For BN (wurtzite), the minimum direct gap should be 8.15 eV, within 0.01 eV. Which shear strain between [1-100] and [0001] gives this? PBEsol calculations in Quantum ESPRESSO 7.5 are used to find out. We can run the calculation at 0, +1.5, +3 and +4.5 % only.

The calculation at 0 % comes first. It gives 8.26 eV.
The first run sat at an end of the range. Its value was too high. So only the settings on one side are left. We try +1.5 % next and get 8.25 eV.
This moved toward the target, but not far enough. The next run is at +4.5 %. It gives 8.15 eV.
That is close enough. The search took three runs.